Finding the thickness of a film with (010) faces that gives AlInAsP (Pm) a chosen band gap

This section looks for the thickness of a film with (010) faces at which AlInAsP (Pm) has a band gap of 1.658 eV. A deviation of 0.030 eV is allowed. The calculations use PBE0@PBE in GPAW. Before these calculations, all structures were relaxed with PBEsol. We were limited to runs at 6.1, 10.2, 14.3 and 18.4 Å.

A first run is made at 10.2 Å. It gives 2.114 eV. The first result is too high. It is not yet clear which way to go. To find out, a run at 14.3 Å follows. It gives 2.175 eV. The last step went the wrong way. So the next run is at 6.1 Å, on the other side. It gives 1.643 eV. This result is within the tolerance of the target. The search ends here.